# Target band gap for MoSe2 (single layer): search over the share of Se replaced by S

At which share of Se replaced by S does the band gap of MoSe2 (single layer) reach 1.64 eV, within 0.01 eV? We answer this with AM05 calculations in Quantum ESPRESSO 7.5. Relaxation of the structures was done earlier with PBE, not with the method used here. The available settings are 0, 16.7, 66.7, 83.3 and 100 %. No other settings can be run.

We start at 66.7 %. The result is 1.59 eV.

The value is below the target. To find the direction, we run at 100 % and get 1.66 eV.

A linear estimate from the last two runs puts the target near 90 %. We run at 83.3 %, the closest setting, and get 1.64 eV.

The result meets the target of 1.64 eV within the tolerance. The search ends after three runs.